Goal: find which of 13 films that contain lead has an electron affinity of 3.614 eV, within 0.050 eV. Candidates are calculated one at a time with r2SCAN in the unnamed code. Structures come from an earlier relaxation with PBE. The band gap of each candidate is known from earlier calculations:

```
candidate          crystal structure    film  band gap (eV)
Pb4TeSeS2(11-20)                 R3m   8.8 Å            1.5
Pb3Se2S(001)                    Immm  19.6 Å            0.6
Sn4PbTe2S3(11-20)                R3m   4.3 Å            1.4
BaAu2PbO4(010)                  C2/m   3.8 Å            0.8
Pb6Te2SeS3(100)                 C2/m  13.2 Å            1.2
CdPbSeS(11-20)                   R3m   6.3 Å            2.0
CdPbTe2(10-10)                  R-3m   6.5 Å            0.9
Sn4PbTe4Se(110)                 I4mm   9.6 Å            0.6
YTaPb2O6(010)                   Amm2   6.2 Å            3.8
SnPb4S5(100)                  I4/mmm   8.5 Å            1.4
GePb3C2(11-20)                  P3m1   4.0 Å            0.6
SiGe2Pb(100)                  Pmn2_1   8.4 Å            0.3
Pb4SeS3(11-20)                  R-3m  10.7 Å            0.4
```

In earlier results for films that contain lead, the electron affinity is mostly smaller where the band gap is larger. This is used to pick candidates.

The first calculation, for Pb3Se2S(001), gives 4.098 eV. Above target. The next candidate, Pb6Te2SeS3(100), has a larger band gap of 1.2 eV and gives 3.647 eV. That matches the target of 3.614 eV, so this crystal is the one sought. The search ends after two runs.